**Which biaxial strain in the (0001) plane gives Ga2AsP (P3m1) the wanted band gap**

To find the biaxial strain in the (0001) plane at which the band gap of Ga2AsP (P3m1) is 1.31 eV, within 0.02 eV, I ran a series of calculations with rSCAN in GPAW. Before these calculations, the structures were relaxed with PBEsol. The settings open to us are 0, +0.8, +1.6 and +2.4 %, and no other values can be run.

I started at +2.4 % and got 0.91 eV. Because the run at the end of the range already gave too low a value, the remaining candidates all lay on one side of it. Of those, +0.8 % was next, and it gave 1.17 eV. Drawing a straight line through the last two results puts the target at roughly -0.06 %. The closest setting I could use was 0 %, and there the result was 1.30 eV. Since this lies within the tolerance, the search was complete after three runs.